**Adjusting the mean nearest-neighbour distance of Zr5TaC4 (P3m1) by pressure**

This section describes a search for the pressure that brings the mean nearest-neighbour distance of Zr5TaC4 (P3m1) to 2.2452 Å, within 0.0007 Å. All runs use PW91 in SIESTA 5.4.2. Calculations are available only at the following settings: 0, 1.5, 3 and 4.5 GPa.

The first run, at 1.5 GPa, gives 2.2496 Å.

The present value is too high. As pressure usually brings the atoms closer together, the appropriate next setting is 4.5 GPa. The calculation at this setting gives 2.2410 Å.

Fitting a straight line to the two most recent runs gives an estimate of about 3.0 GPa. The nearest setting that can be used is 3 GPa, where the result is 2.2452 Å.

This value agrees with the target of 2.2452 Å within the tolerance, so no further run is required.